A search over biaxial strain in the (001) plane for a given density in NiPdPt2Si4 (Pm)

We want to find the biaxial strain in the (001) plane at which NiPdPt2Si4 (Pm) has a density of 9.388 g/cm³, within 0.010 g/cm³. The runs are done with PET-OMat-S, using UPET 0.3.1. We should keep in mind that runs can only be made at the following settings: -1, 0, +1 and +2 %.

We begin at 0 % and obtain 9.570 g/cm³. The value so far is too high. Since stretching a crystal usually lowers its density, the next setting should lie on the side this indicates, and so we take +2 %, which gives 9.385 g/cm³. The result is close enough to the target of 9.388 g/cm³, and no further runs are needed. Interpolated between the runs, the exact value of 9.388 g/cm³ would lie near +1.97 %.